Using SIESTA with PBE+D3(BJ), we locate the share of B replaced by Al at which BP (zinc blende) reaches a volume per atom of 13.75 Å³ to within 0.40 Å³. The available settings are limited to 0, 25, 50, 75 and 100 %.

The search begins at 75 %, which gives 18.06 Å³.

This is too high, and a single run does not show which way to go, so we add a run at 25 %. It gives 13.82 Å³. This satisfies the tolerance, and the search concludes.